The task is to determine the share of Sn replaced by Pb that brings the maximum lasting d-shell moment of FeSn2 (I4/mcm) to 1.705 μB within 0.050 μB. All runs use PBEsol+DMFT in w2dynamics 1.1.5 on the bands of Quantum ESPRESSO 7.5. Structures: relaxed in advance with r2SCAN, not with the method used for these values. The DMFT results are for the paramagnetic state at 600 K. The set of permitted settings is 0, 25, 50, 75 and 100 %. Runs outside this set are not possible.

A first calculation at 0 % returns 1.465 μB. Result of the first run, made at an extreme setting: too low. This leaves settings on one side only. 25 % is run next and gives 1.724 μB. The result meets the target of 1.705 μB within tolerance. The search ends after two runs. Interpolation between the runs puts exactly 1.705 μB at about 23.2 %.